**A prescribed band gap for BeSe (zinc blende) and the isotropic strain required to reach it**

Calculations with PBE, performed with the unnamed code, are used to establish at which isotropic strain the band gap of BeSe (zinc blende) comes to 2.91 eV within 0.03 eV. The settings open to calculation are restricted to -4.88, -1.56, 0 and +4.89 %.

At 0 %, the first run yields 2.67 eV. The result lies below the target, and one run does not indicate the direction of change. A second run is therefore made at -1.56 %, giving 2.57 eV. A straight line drawn through the last two points meets the target at about +3.7 %. The next run is carried out at the nearest available setting, +4.89 %, with the result 2.93 eV. This is within the tolerance, and the search ends.